Crystals that contain indium: selection by formation energy

To identify which of 10 crystals that contain indium had a formation energy of −0.49 eV/atom within 0.07 eV/atom, the candidates were calculated individually with MACE-MPA-0+D3(BJ) in MACE 0.3.16. The following table records the volume per atom of the candidates, taken from calculations made earlier.

| candidate | volume per atom (Å³) |
|---|---|
| Al3In3Sb2As2P2 (Cm) | 26.1 |
| Sc5InN6 (C2/m) | 11.4 |
| GaInTeS (Pmn2_1) | 25.2 |
| MgIn2O4 (spinel) | 12.9 |
| Al3GaIn2N6 (Cm) | 12.1 |
| Sc3InN4 (Cmmm) | 11.5 |
| Zn2GaIn3O8 (R-3m) | 12.4 |
| AlInO3 (R-3) | 10.6 |
| InSb2Se4Br (C2/m) | 27.5 |
| Ga3In3TeSe5 (Cm) | 28.0 |

Among crystals that contain indium, a larger volume per atom had been found mostly to go with a higher formation energy in earlier results. The search made use of this trend. The first candidate was MgIn2O4, whose formation energy came out as −2.10 eV/atom. The value lay below the target, so the search moved to a larger volume per atom. For Ga3In3TeSe5, with 28.0 Å³, the calculation gave −0.50 eV/atom. This result identified the crystal that had been sought, after two runs.